# Matching a target surface energy within films with (110) faces

The question is which of 9 films with (110) faces reaches a surface energy of 0.4 J/m² within 0.1 J/m². Each candidate gets its own PBEsol calculation in Quantum ESPRESSO.

For reference, here is the mean nearest-neighbour distance of every candidate from earlier calculations.

```
candidate    crystal structure    film  mean nearest-neighbour distance (Å)
CaTe(110)            rock salt  11.1 Å                                 3.08
BN(110)            zinc blende  10.2 Å                                 1.52
PbS(110)             rock salt   8.3 Å                                 2.73
ZnNi(110)               P4/mmm   5.7 Å                                 2.43
InP(110)           zinc blende  12.5 Å                                 2.52
ZrNbCN(110)             P4/mmm   6.7 Å                                 2.18
HfAlPd(110)       half-Heusler   4.3 Å                                 2.54
HgTe(110)          zinc blende  11.5 Å                                 2.78
TiAg(110)               P4/nmm   6.1 Å                                 2.77
```

For films with (110) faces, earlier results suggest that the surface energy is mostly lower when the mean nearest-neighbour distance is larger. I pick the next candidate with this in mind. My first calculation is for BN(110). The result is 3.2 J/m². That is too high, so I take a crystal with a larger mean nearest-neighbour distance: HgTe(110), with 2.78 Å. It gives 0.2 J/m². The last two results define a straight line that reaches the target at a mean nearest-neighbour distance of about 2.70 Å. Of the candidates not yet calculated, PbS(110) (2.73 Å) is closest, and its result is 0.4 J/m². That matches the target of 0.4 J/m², so the search ends here after three runs.